## A search for formation energy among crystals that contain aluminium

Target: a formation energy of −0.8509 eV/atom, within 0.1000 eV/atom. Candidates: 13 crystals that contain aluminium. Method: PBE in GPAW 26.7.0, one calculation per candidate.

Earlier calculations already give the volume per atom of each candidate:

| candidate | volume per atom (Å³) |
|---|---|
| ScAl3O6 (P-3m1) | 10.023 |
| AlInAs2 (P3m1) | 26.336 |
| MnAl2W (P4/mmm) | 14.513 |
| TiAlCoIr (Pmmm) | 13.597 |
| CaAl2 (cubic Laves) | 21.532 |
| AlInPt (half-Heusler) | 20.127 |
| AlNi (P2_13) | 12.404 |
| TaNbAl2O8 (Cm) | 12.085 |
| Al2RhRu (Pm) | 13.563 |
| Al2NiPtRu (I4mm) | 13.865 |
| AlGa2InAs4 (Cm) | 25.140 |
| Al3NiCu2 (P-3m1) | 12.878 |
| MnAlCoSn (F-43m) | 15.199 |

The choice is guided by a trend seen earlier for crystals that contain aluminium: those with a larger volume per atom tend to have a higher formation energy.

1. The first candidate is MnAl2W, with a formation energy of −0.0537 eV/atom.
2. The result is above the target. Moving to a smaller volume per atom, we try ScAl3O6 (10.023 Å³), which gives −3.0217 eV/atom.
3. Using a linear estimate, a volume per atom of about 13.307 Å³ should hit the target. The best match left is Al2RhRu, with 13.563 Å³, and its result is −0.8815 eV/atom.

This crystal meets the target, so the search is done.